We determine the strain along [0001] under uniaxial stress at which the minimum direct gap of ScAlN2 (P3m1) reaches 3.156 eV within 0.008 eV, using PBEsol calculations in the unnamed code. Calculations are available only at the following settings: -0.75, 0, +0.75 and +1.5 %.

The first setting, 0 %, yields 3.263 eV.

The result is above the target. A single run does not indicate the direction, so -0.75 % is tested next, giving 3.305 eV.

The linear estimate is +1.91 %. The nearest setting, +1.5 %, is calculated next and gives 3.154 eV.

The target of 3.156 eV is thus reached within tolerance after three runs.